Among 9 crystals of space group I4/mmm, we seek one whose maximum zone-centre phonon frequency without LO shift is 231 cm⁻¹, to within 20 cm⁻¹. Runs in MACE 0.3.16 with MACE-MPA-0 give the maximum zone-centre phonon frequency without LO shift candidate by candidate.

From earlier calculations, the candidates have the following mean nearest-neighbour distances:

| candidate | mean nearest-neighbour distance (Å) |
|---|---|
| Ti2GaCu | 2.77 |
| HoIr2Sn2 | 2.76 |
| Ni5Pd3 | 2.61 |
| TaV4C5 | 2.05 |
| Zr3Hf2O10 | 2.21 |
| CsV2P2 | 2.65 |
| SrC2 | 1.76 |
| TiNb4N5 | 2.15 |
| Y2Ga3N5 | 2.01 |

The choice follows a trend seen in earlier results for crystals of space group I4/mmm. Those with a larger mean nearest-neighbour distance mostly have a lower maximum zone-centre phonon frequency without LO shift.

We start with Zr3Hf2O10. Its maximum zone-centre phonon frequency without LO shift comes out as 690 cm⁻¹. That is too high, so the next candidate has a larger mean nearest-neighbour distance: Ni5Pd3, at 2.61 Å. It gives 267 cm⁻¹. By a straight line through the last two results, the target lies near a mean nearest-neighbour distance of 2.64 Å. Closest among those left is CsV2P2 with 2.65 Å, and it gives 348 cm⁻¹. The result for CsV2P2 moves away from the target, against the rule of thumb, so the mean nearest-neighbour distance does not decide everything. Since the value is too high, we choose HoIr2Sn2, whose mean nearest-neighbour distance is larger at 2.76 Å. Its result is 239 cm⁻¹. This crystal is the one the search looks for, and the search ends after four runs.